Which of 12 crystals of space group I-42d has a formation energy of -0.232 eV/atom, within 0.040 eV/atom? The formation energy is calculated for one candidate at a time with SevenNet-0 in SevenNet 0.13.0. Before the search begins, the mean nearest-neighbour distance of each candidate is taken from earlier calculations and listed in the table that follows.

| candidate | mean nearest-neighbour distance (Å) |
|---|---|
| ZrSi2N4 | 1.81 |
| B2PN | 1.70 |
| CdSiAs2 | 2.47 |
| MnCdSe2 | 2.59 |
| MgGeP2 | 2.41 |
| ZnSiBi2 | 2.73 |
| AgInTe2 | 2.83 |
| MgGeAs2 | 2.51 |
| MgGeN2 | 1.94 |
| ZnGeP2 | 2.37 |
| ZnBeS2 | 2.18 |
| ZnBeO2 | 1.76 |

Earlier results for crystals of space group I-42d show that those with a larger mean nearest-neighbour distance mostly have a higher formation energy. The next candidate is chosen with this in mind. For the first candidate, ZrSi2N4, the calculation gives -1.118 eV/atom. The last result falls short of the target, so ZnGeP2 is calculated next, with a larger mean nearest-neighbour distance of 2.37 Å. It gives -0.224 eV/atom. With this result inside the tolerance, the crystal is identified, and the workflow stops after two runs.